### Progress on finding the share of Cl replaced by I that gives KCl (rock salt) the wanted volume per atom

We have been determining, by calculation with LAK in VASP, which share of Cl replaced by I gives KCl (rock salt) a volume per atom of 43.613 Å³ to within 0.700 Å³. Our runs are restricted to 0, 25, 50, 75 and 100 %, which means any answer must come from among these points.

A first run at 75 % yielded 41.202 Å³. That was lower than wanted, but one run could not show which way to go, so we probed at 50 % as well and found 37.957 Å³. A straight line through the last two runs reaches the target at about 94 %. The nearest available setting is 100 %, and the run there gave 43.999 Å³. Since this is within the tolerance, the search was complete.